The task was to find a crystal with a band gap of 3.49 eV, within 0.20 eV, among 11 crystals of space group Pm. Calculations used revPBE in Quantum ESPRESSO, one crystal after another. Before these calculations, the structures were relaxed with PBE.

The table below lists the known mean atomic mass of each candidate.

| candidate | mean atomic mass (u) |
|---|---|
| Ni4SiGe3 | 60 |
| AlIn3N4 | 53 |
| CoNiPt2Si4 | 78 |
| Ni2PtRuSi2Ge2 | 77 |
| Si2GeN4 | 26 |
| ZnCd3Se3S | 84 |
| SiGeSn2 | 85 |
| NiPtRu2Si3Ge | 77 |
| La2LuYO6 | 64 |
| La2LuScO6 | 59 |
| TaVO5 | 45 |

The choice followed earlier results for crystals of space group Pm. In these, the band gap was mostly smaller where the mean atomic mass was higher.

SiGeSn2 was calculated first. The band gap was 0.00 eV. Too low. The next candidate needed a lower mean atomic mass. TaVO5 had 45 u and gave 0.86 eV. Below the target. A crystal with a lower mean atomic mass was needed. We took Si2GeN4 (26 u), which gave 3.63 eV. This crystal met the target of 3.49 eV. The search ended.